### Dependence of the strain normal to the plane of Co2CuRu (Cm) on biaxial strain in the (100) plane

At what biaxial strain in the (100) plane does the strain normal to the plane of Co2CuRu (Cm) come to -1.7 %, within 0.2 %? Calculations with PBE in VASP 6.6.1 answer this. The runs are restricted to -3, -1.5, +1.5 and +3 %.

The search starts at +1.5 %, with -0.9 %.
With the current value too high, the search moves to +3 %, because a crystal that is stretched in a plane usually gets thinner across it. This setting gives -1.8 %.
This is within the tolerance of the target, and the search ends.